At which pressure does the change in volume per atom of Nb (bcc) reach −3.43 %, within 0.20 %? Calculations with EAM in LAMMPS 22 Jul 2025 answer this. Calculations are available only at the following settings: 3, 6, 9 and 12 GPa.

A first run at 12 GPa yields −6.23 %.

Since the first run already sat at one end of the range of settings and its value was too low, the remaining candidates all lie on one side of it. Of these, 6 GPa comes next, and it gives −3.40 %.

The search therefore ends after two runs, since the result is within the tolerance.

If we interpolate between the runs, exactly −3.43 % corresponds to about 6.06 GPa.